Goal for NbC (rock salt): find the strain along [001] under uniaxial stress that gives a density of 7.928 g/cm³, to within 0.006 g/cm³. Runs are done in SIESTA at the LDA level. Calculations are limited to -0.75, 0, +0.75 and +1.5 %.

At 0 % the result is 7.969 g/cm³.
Current value too high. As stretching a crystal usually lowers its density, +1.5 % is the setting to try now. It gives 7.884 g/cm³.
The last two runs, joined by a straight line, put the target near +0.72 %. Next is +0.75 %, the nearest available, with 7.926 g/cm³.
With 7.926 g/cm³ at +0.75 %, the search ends.

Each run from the steps above appears here in sequence.

| strain (%) | density (g/cm³) |
|---|---|
| 0 | 7.969 |
| 1.5 | 7.884 |
| 0.75 | 7.926 |